The strain along [0001] under uniaxial stress at which ZnSiN2 (P3m1) attains a chosen uniaxial stress

Using VASP with PBEsol, we looked for the strain along [0001] under uniaxial stress at which ZnSiN2 (P3m1) attains a uniaxial stress of -3.4 GPa, accepting results within 0.4 GPa. Runs are available at -1, -0.5, +0.5 and +1 % and at no other settings.

A first run at +1 % returns 3.6 GPa. The value so far is too high. Since more stretching needs more tensile stress, the next run moved to +0.5 %, which gave 1.8 GPa. Following a straight line through the two most recent runs, we expect the target around -0.94 %. At -1 %, the nearest available setting, we obtain -3.7 GPa. That result lies within the tolerance, and no further runs were needed. The search took three runs in total.